I want the biaxial strain in the (001) plane at which the mean nearest-neighbour distance of BaTiGe (P4/nmm) reaches 2.8910 Å, within 0.0020 Å. I calculate it with PBE in VASP 6.6.1. The available settings are -1.6, -0.8, 0, +0.8 and +1.6 %, and nothing in between.

I start at 0 %. It gives 2.9037 Å. I need to correct a value that is too high. Given that stretching a crystal usually moves its atoms apart, the setting to try is -0.8 %. It yields 2.8956 Å.

The last two points, joined by a straight line, put the target near -1.25 %. Closest available: -1.6 %. It gives 2.8878 Å. The results for -1.6 % and -0.8 % lie on either side of 2.8910 Å, and these two settings are neighbours. Both are outside the tolerance, so the search stops here. -1.6 % comes closest, with 2.8878 Å. A linear estimate gives -1.27 % for the target.